Here, 9 crystals of space group R3m are candidates for a Young's modulus of 48.6 GPa, with a tolerance of 3.0 GPa. Their Young's moduli are calculated singly with SevenNet-l3i5, run in SevenNet, until one fits.

Earlier calculations provide the mean nearest-neighbour distance of each candidate, as listed below.

```
candidate	mean nearest-neighbour distance (Å)
KNaNb2O6	2.064
Zr4SeS7	2.592
MgSnBi2	2.933
AlBP2	2.057
Ru4GeC3	1.994
MgZn3Se2S2	2.414
Zn3Cd2Se2S3	2.438
NiPtRu2Si8	2.389
ZrHf4CN4	2.259
```

The choice of candidates is guided by a trend seen in earlier results for crystals of space group R3m, in which a larger mean nearest-neighbour distance is mostly accompanied by a lower Young's modulus.

For MgZn3Se2S2, the first crystal examined, the result is 57.1 GPa.

Too high, then. Moving to a larger mean nearest-neighbour distance leads to Zn3Cd2Se2S3 (2.438 Å), for which the calculation returns 49.6 GPa.

The result identifies this crystal as the one sought, which concludes the search.